This section follows a search through 14 crystals that contain lithium for a minimum direct gap of 1.9 eV, with a tolerance of 0.2 eV, where each candidate was calculated in turn with SCAN in GPAW.

For each candidate, the formation energy is already known from previous calculations and is shown below.

```
candidate         structure  formation energy (eV/atom)
Li3Sb              P6_3/mmc                      −0.690
Li3Bi              P6_3/mmc                      −0.582
LiH               rock salt                      −0.477
LiCl              rock salt                      −2.100
LiSrH3     cubic perovskite                      −0.614
LiI               rock salt                      −1.493
LiF               rock salt                      −3.149
Li2Se          antifluorite                      −1.416
LiCl               wurtzite                      −2.087
LiBr              rock salt                      −1.842
LiScS2                 R-3m                      −2.081
LiGaS2                 R-3m                      −1.044
LiAlGe         half-Heusler                      −0.332
Li3As              P6_3/mmc                      −0.798
```

For crystals that contain lithium, previous results indicate that the minimum direct gap is mostly smaller when the formation energy is higher, and the search made use of this.

For LiScS2, the first candidate, the calculated minimum direct gap is 2.9 eV. Being too high, the result leads to LiBr, a candidate with a higher formation energy of −1.842 eV/atom. Its calculation gives 5.9 eV. Contrary to the rule of thumb, LiBr takes the value further from the target, which shows that the formation energy does not decide everything, and the search continues. Since the result lies above the target, the next candidate has a higher formation energy. It is LiH, at −0.477 eV/atom, and it gives 3.6 eV. To bring the value down, the search moves to a higher formation energy and takes LiAlGe (−0.332 eV/atom), which gives 1.8 eV. This is the crystal that was sought, and the search ends here.